Calculations with PBEsol in GPAW 26.7.0 are used to identify which of 10 crystals of space group Pmma that contain tin reaches a formation energy of -0.12 eV/atom, within 0.01 eV/atom, by taking the candidates one at a time.

Each candidate's volume per atom is available from earlier calculations, and the table that follows sets these values side by side.

```
candidate  volume per atom (Å³)
GeSn                     28.567
AgAuSn2                  22.484
CuAgSn2                  20.409
ZnCdSnO4                 12.767
InCuSn2                  23.297
CoAuSn2                  19.204
NiCuSn2                  17.433
SiSn                     26.557
Si3Sn                    22.947
CuAuSn2                  20.552
```

In earlier results for crystals of space group Pmma that contain tin, a larger volume per atom has mostly been accompanied by a higher formation energy. We use this trend to decide which of the candidates to examine.

The first candidate is Si3Sn, and its formation energy comes out as 0.09 eV/atom.

Since the value lies above the target, we turn to a crystal with a smaller volume per atom, namely CuAuSn2 with 20.552 Å³, and obtain -0.12 eV/atom.

With that, the search is over, since this crystal matches the target within the tolerance after two runs.